### Density of GaN (rock salt) as a function of biaxial strain in the (110) plane

The target is a density of 7.65 g/cm³ for GaN (rock salt), within 0.02 g/cm³. I varied the biaxial strain in the (110) plane and calculated each setting with r2SCAN+rVV10 in the unnamed code. Any run would have to use one of -1.5, -0.75, 0, +0.75 and +1.5 %.

The first run, at 0 %, gives 7.46 g/cm³. Right now the value is too low. Since stretching a crystal usually lowers its density, I moved to -0.75 %. The value there is 7.55 g/cm³. A linear estimate through the last two runs points to about -1.58 %. -1.5 % is the nearest setting available, and it gives 7.64 g/cm³. That is within the tolerance, so the search stops here.